Calculations with rev-vdW-DF2 in Quantum ESPRESSO 7.5 were made to find at which pressure the density of Si5SnPbC5 (P3m1) would come to 5.508 g/cm³, with a tolerance of 0.020 g/cm³. No settings other than 0, 1, 2 and 4 GPa could be used for the runs.

The value obtained in the first run, at 0 GPa, was 5.315 g/cm³. So far the result had been too low. It is known that pressure raises the density. The search therefore moved to 1 GPa, and this gave 5.389 g/cm³. By a linear estimate through the last two points, the target lay at about 2.6 GPa. At 2 GPa, the nearest setting that could be used, the result was 5.466 g/cm³. Since the last step had moved toward the target without reaching it, the search went on to 4 GPa. This gave 5.562 g/cm³. 2 GPa and 4 GPa were neighbouring settings, and the target of 5.508 g/cm³ lay between their results, yet neither came within the tolerance. The closer was 2 GPa, with 5.466 g/cm³. A straight line between the two results reached the target at about 2.9 GPa.